The question here is at which pressure the lattice parameter b of NiCuRu (Fmm2) reaches 4.273 Å, within 0.008 Å. Calculations with PBE in the unnamed plane-wave code answer it. One thing to be aware of is that the setting cannot be varied freely. Runs are possible at 0, 5, 10 and 15 GPa and at no other values.

The first run, at 0 GPa, gives 4.297 Å. The current result is too high, and pressure usually shortens the lattice parameters. Putting those two together, the next setting to try was 5 GPa. It gave 4.258 Å. Neither 0 GPa nor 5 GPa gives a value within the tolerance, although the target of 4.273 Å lies between their results and they are adjacent settings. The closest is 5 GPa, with 4.258 Å. A linear estimate places the target at about 3.1 GPa.